Finding the strain along [1-100] under uniaxial stress at which GaIn3Se4 (P3m1) reaches a target volume per atom

Target: a volume per atom of 28.360 Å³ for GaIn3Se4 (P3m1), with a tolerance of 0.030 Å³. We vary the strain along [1-100] under uniaxial stress and calculate each case with PBE+D3(BJ) in the unnamed plane-wave code. The available runs are at -2.4, -1.2, 0, +1.2 and +2.4 % only.

We start at 0 % and get 28.201 Å³. The value so far is too low. Since stretching a crystal usually gives it more volume, the next setting to try is +1.2 %, and it gives 28.370 Å³. The result matches 28.360 Å³ within the tolerance, which ends the search after two runs. If we interpolate, the exact value 28.360 Å³ falls at roughly +1.13 %.